# Shear modulus of crystals that contain nickel and selection of a candidate

This search concerns 13 crystals that contain nickel, of which one with a shear modulus within 2.0 GPa of 49.4 GPa is to be found. Each candidate is evaluated separately in SevenNet with SevenNet-0.

The following values of formation energy were taken from earlier calculations on the candidates.

```
candidate,structure,formation energy (eV/atom)
Ni3Sn3Bi,Cm,-0.186
Fe4CoNi3,I4/mmm,-0.053
CoNiRu2Si8,R-3m,-0.406
MnInNi2,P4_2/mmc,-0.073
Ni8Si7Ge,Pm,-0.485
Co3Ni3Pd,R3m,0.077
Fe2Ni2PdPt3,Cmmm,-0.140
Fe2NiCu,R-3m,0.057
FeCo2Ni,P4mm,0.012
Ni4PtSi10,R-3m,-0.391
YTiCoNi,Pmc2_1,-0.243
MnCoNi5Ir,Pmmm,0.000
Co3Ni4Cu,P2/m,0.052
```

The choice of candidates is guided by earlier results for crystals that contain nickel, in which a higher formation energy mostly goes with a higher shear modulus.

1. Starting with Ni3Sn3Bi, a value of 19.1 GPa was obtained.
2. To bring the value up, the next pick had a higher formation energy. It was Co3Ni3Pd, whose formation energy was 0.077 eV/atom, and the result was 61.5 GPa.
3. A linear estimate from the last two points places the target near a formation energy of 0.002 eV/atom. The closest remaining candidate is MnCoNi5Ir, at 0.000 eV/atom, which yielded 61.4 GPa.
4. To bring the value down, the search moved to a lower formation energy: MnInNi2, with −0.073 eV/atom, gave 26.3 GPa.
5. A straight line through the last two results put the target at a formation energy of about −0.025 eV/atom. Of the remaining candidates, Fe4CoNi3 came nearest (−0.053 eV/atom) and gave 50.6 GPa.

The result lies within the tolerance, and the crystal is taken as the one that was looked for.